Picking a crystal by its minimum direct gap from crystals that contain magnesium

Which of 11 crystals that contain magnesium has a minimum direct gap of 4.186 eV, within 0.100 eV? I calculate the minimum direct gap with PBE in SIESTA 5.4.2, one candidate at a time.

Before starting, I list the formation energy of the candidates, which earlier calculations have already provided.

| candidate | structure | formation energy (eV/atom) |
|---|---|---|
| Mg2ZrHfO6 | P4/mmm | -2.633 |
| MgGa2O4 | R3m | -2.092 |
| MgCdSeS | Pmm2 | -1.000 |
| LaMgAlO4 | I4mm | -2.476 |
| Mg2ZnN2 | I4/mmm | -0.609 |
| CaMg7Si4 | P-43m | -0.180 |
| Mg4Ta2O9 | P-3c1 | -2.859 |
| Mg3CdO4 | Pm-3m | -2.235 |
| Cs2Mg3SeN2 | P6/mmm | -0.448 |
| MgAgAsS3 | Cc | -0.547 |
| Ba2Li2Mg2O5 | P-3m1 | -2.229 |

To pick candidates, I rely on what earlier results show for crystals that contain magnesium: those with a higher formation energy mostly have a smaller minimum direct gap.

My first calculation is for Mg2ZnN2, which gives 0.517 eV. Too low. The next candidate should have a lower formation energy, so I pick Mg4Ta2O9 (-2.859 eV/atom), which gives 4.224 eV. That fits 4.186 eV within the tolerance, and the search ends after two runs.